We search 10 crystals of space group C2/m that contain tellurium for one with a band gap of 0.387 eV, within 0.050 eV, and calculate each candidate in turn with PBEsol in Quantum ESPRESSO 7.5. Earlier calculations give the volume per atom for every candidate, as the following table shows.

| candidate | volume per atom (Å³) |
|---|---|
| KHgTe | 34.582 |
| YTlTeS | 28.372 |
| NiPt2Te3 | 21.514 |
| IrTe2 | 23.787 |
| CdPb4Te5 | 31.977 |
| K3La2YTe6 | 36.426 |
| V2TeSe | 18.008 |
| W5Te8 | 23.250 |
| Hg2Pb3Te5 | 30.667 |
| Rb2TeSe4 | 31.174 |

For crystals of space group C2/m that contain tellurium, earlier results link a larger volume per atom to a larger band gap in most cases, and we pick candidates accordingly. Our first calculation, for W5Te8, yields 0.000 eV. We need a higher result, so we take Hg2Pb3Te5, with a larger volume per atom of 30.667 Å³. The calculation gives 0.000 eV. Too low, so we pick KHgTe, with a larger volume per atom of 34.582 Å³, and get 0.415 eV. This crystal matches the target of 0.387 eV, and the search ends.